### Searching crystals of three elements for a chosen minimum direct gap

Which of 11 crystals of three elements has a minimum direct gap of 4.930 eV, within 0.200 eV? We calculate the minimum direct gap for one candidate at a time with HSE06@PBE in GPAW 26.7.0. r2SCAN was used for the relaxation that preceded these calculations.

We already have the mean atomic mass for all candidates. The table lists it.

| candidate | mean atomic mass (u) |
|---|---|
| Hf3N2O3 (Cmcm) | 76 |
| Mg4Cl5F3 (P-43m) | 28 |
| KIO3 (R3m) | 43 |
| AlGa2Sb3 (Imm2) | 89 |
| Ge3Te2Se (P-3m1) | 92 |
| Mg2Zn3O5 (Imm2) | 32 |
| HfSi3S8 (C2/m) | 43 |
| AlBN2 (Pca2_1) | 16 |
| AlB2Sb3 (C222_1) | 69 |
| SiGeO4 (F-43m) | 27 |
| SrCaTe2 (P4/mmm) | 96 |

In crystals of three elements, a higher mean atomic mass tends to come with a smaller minimum direct gap. Earlier results show this, and it steers the next pick.

Starting with SiGeO4, we obtain 6.304 eV.

This lies above the target. We move to a higher mean atomic mass and pick KIO3 (43 u). It gives 3.494 eV.

A linear estimate from the last two points gives a mean atomic mass of about 35 u. Of those left, Mg2Zn3O5 comes nearest, with 32 u. It gives 3.229 eV.

The result for Mg2Zn3O5 moved away from the target, against the rule of thumb. So mean atomic mass is not all that counts. The search goes on. Since the value is too low, the next candidate has a lower mean atomic mass. That is Mg4Cl5F3, with 28 u. Its result is 4.854 eV.

So this crystal is the one. The search took four runs.